Among 9 crystals that contain copper, one with an effective electron mass of 0.192 mₑ ± 0.009 mₑ is to be found. LDA calculations in SIESTA 5.4.2 are made for one candidate at a time. The crystal structures had been relaxed with HSE06 before these calculations.

The band gap of each candidate, known from earlier calculations, is listed in the table below.

```
candidate     structure  band gap (eV)
GaCuS2            I-42d           1.03
YCu3Bi2O6          C2/m           1.65
Cu4SiGeS6            P1           0.76
CuAgSb2S4        Pmn2_1           0.82
CuSbS2             Pnma           0.80
CuAg3Sb4S8           Pm           0.90
Cu3AgSb4S8           Pm           0.79
ZnGa2CdCu2S6         P1           0.51
AlGaCu2Se4          I-4           0.60
```

Earlier results for crystals that contain copper show that those with a larger band gap mostly have a larger effective electron mass. This was used to guide the choice of candidates. CuSbS2 is calculated first, and its effective electron mass comes out as 0.338 mₑ. Too high a value is found, so the search moves to a smaller band gap. For Cu4SiGeS6, with 0.76 eV, 0.193 mₑ is obtained. The target of 0.192 mₑ is met within the tolerance, so this crystal is the one that was looked for.